We search for the biaxial strain in the (001) plane that brings the band gap of SiGeO4 (P-42_1m) to 4.900 eV. The tolerance is 0.020 eV. All runs use HSE06@PBE in GPAW. The crystal structures were relaxed beforehand with r2SCAN. We can run at -0.8, 0, +0.8 and +1.6 %. No other settings are possible.

We start at 0 %. The result is 5.096 eV. The value is above the target. The direction is not yet known, so a second run follows at +0.8 %. It gives 4.993 eV. By a linear estimate, the target lies at about +1.52 %. The next run is at +1.6 %, the nearest available setting. It yields 4.906 eV. This is close enough to the target of 4.900 eV. The search is complete.